Which of the films that contain aluminium has the wanted minimum direct gap?

We search 11 films that contain aluminium for a minimum direct gap of 4.9 eV, within 0.2 eV, using PBEsol calculations in Quantum ESPRESSO, one candidate after another. For each candidate, the mean nearest-neighbour distance was obtained in earlier calculations. The values are collected here.

| candidate | crystal structure | film | mean nearest-neighbour distance (Å) |
|---|---|---|---|
| CaLaAlO4(100) | I4mm | 7.4 Å | 2.0407 |
| Al5Ga2In3N10(11-20) | – | 8 Å, Ga at the surface | 1.9020 |
| LiAlF4(110) | P-43m | 11.7 Å | 1.7187 |
| Al3Sb2P(100) | Cmc2_1 | 12.5 Å | 2.4654 |
| AlSb(110) | zinc blende | 10.9 Å | 2.6513 |
| AlInO3(11-20) | R3c | 7.7 Å | 1.9048 |
| Sc3AlN4(010) | C2/m | 4.6 Å | 2.0118 |
| InAlN2(110) | P4/mmm | 8.8 Å | 2.0953 |
| AlIn5As6(010) | Cm | 19.2 Å | 2.5593 |
| ScAlCu2O4(010) | C2/m | 6.1 Å | 1.8374 |
| Y2AlGaN4(010) | Cm | 5.2 Å | 1.9533 |

Earlier results for films that contain aluminium show that those with a larger mean nearest-neighbour distance mostly have a smaller minimum direct gap, and this guides the choice.

1. First, Al3Sb2P(100) is calculated, giving 1.3 eV.
2. The result is too low, so the search moves to a smaller mean nearest-neighbour distance. For ScAlCu2O4(010), with 1.8374 Å, the value is 2.0 eV.
3. That is too low, so the next candidate should have a smaller mean nearest-neighbour distance: LiAlF4(110), with 1.7187 Å. It gives 6.6 eV.

Here the search comes to an end without finding a suitable crystal. Based on the results and on the rule used to choose candidates, a mean nearest-neighbour distance between 1.7187 Å and 1.8374 Å would be needed, but none of the untried candidates has one. For reference, the closest result was for LiAlF4(110), at 6.6 eV.